Calculations with PBEsol in VASP were used to determine the biaxial strain in the (0001) plane for which Pt2SbAs (P-6m2) reaches an in-plane stress of 4.32 GPa, within 0.40 GPa. The available runs are restricted to -2, -1, +1 and +2 %, and intermediate settings were not computed.

We started at -1 %, which gives -1.99 GPa. The value so far is too low, and since more stretching needs more tensile stress, the next run moved to +2 %, which gave 4.58 GPa. This lies within the tolerance around the target of 4.32 GPa, so the search ends after two runs.